Runs with r2SCAN+D3(BJ) in VASP 6.6.1 were used to locate the strain along [001] under uniaxial stress at which the minimum direct gap of Mo2TeSe2S (Cm) equals 0.727 eV to within 0.008 eV. We can run the calculations at -1.2, 0, +1.2 and +2.4 % and at no other setting.

I started at 0 %, which gives 0.793 eV. The value is above the target. With a single point the direction is unknown, so I tried +2.4 % next, which gives 0.675 eV.

The straight line through the two most recent points crosses the target at about +1.3 %. Running at +1.2 %, the nearest option, gives 0.730 eV. This is within tolerance: 0.730 eV at +1.2 %, against a target of 0.727 eV, reached in three runs.